### Selection from crystals that contain molybdenum by maximum zone-centre phonon frequency without LO shift

Which of 14 crystals that contain molybdenum has a maximum zone-centre phonon frequency without LO shift of 760 cm⁻¹, within 20 cm⁻¹? The maximum zone-centre phonon frequency without LO shift is calculated for one candidate at a time with PET-MAD-S 1.6 in UPET. The following table gives the known mean atomic mass of every candidate.

```
candidate,mean atomic mass (u)
HfCdMoO6 (P312),53.65
NbMo2 (CdI2 type),94.94
HfMo5N6 (P-6m2),61.86
Nb2Mo3 (I4/mmm),94.73
WMoO6 (P4mm),46.97
WMoSiGe (P3m1),95.13
Ta2W3MoN6 (Amm2),91.12
WMoSe6 (P4mm),94.20
NaMoSe3 (cubic perovskite),71.17
WMo3 (Pmma),117.92
Ti2VMoN4 (Cm),37.33
ReWMoSe9 (P3m1),98.06
TaMo2 (P-3m1),124.28
HfTi2MoN4 (Pmm2),53.28
```

Earlier results for crystals that contain molybdenum show that those with a higher mean atomic mass mostly have a lower maximum zone-centre phonon frequency without LO shift. This guides the choice.

Run 1 is WMoSiGe. Its maximum zone-centre phonon frequency without LO shift is 449 cm⁻¹. This is too low, so the next candidate has a lower mean atomic mass: HfMo5N6, with 61.86 u. It gives 654 cm⁻¹. From the last two points, a linear estimate points to a mean atomic mass of roughly 44.66 u. WMoO6, with 46.97 u, is the nearest candidate left. Its result is 992 cm⁻¹. The straight line through the last two results reaches the target at a mean atomic mass of about 57.19 u, and HfCdMoO6 (53.65 u) is closest among those left. It gives 754 cm⁻¹. It matches the target of 760 cm⁻¹. Search complete after four runs.